# Screening of crystals that contain molybdenum for a specified volume per atom

The question is which of 12 crystals that contain molybdenum has a volume per atom of 15.5 Å³, within 0.4 Å³. The volume per atom is calculated with PET-OMat-S in UPET, one candidate at a time. The table below gives the known mean atomic mass of every candidate.

```
candidate    structure  mean atomic mass (u)
Ta2CrMoN4         P3m1                    71
VMo2Si2N5          R3m                    37
Rb4MoSeS3          R3m                    68
HfMoS4            Cmmm                    67
TaMo            P4/nmm                   138
ZrNb2Mo2N5        Imm2                    54
Ni3MoSi2Ge2         Pm                    59
Ta2CdMo        Heusler                   143
NbMo            P4/nmm                    94
Co2NiMo           Pmm2                    68
WMo7              P2/m                   107
AlMo            P4/mmm                    61
```

Among crystals that contain molybdenum, a higher mean atomic mass has in earlier results mostly gone with a larger volume per atom, which served as a guide in choosing the next candidate.

1. The first candidate is Ta2CrMoN4, whose volume per atom comes out as 12.2 Å³.
2. This is too low, so a crystal with a higher mean atomic mass is taken next: WMo7, with a mean atomic mass of 107 u. It gives 15.8 Å³.

After two runs, WMo7 gives 15.8 Å³, which satisfies the target.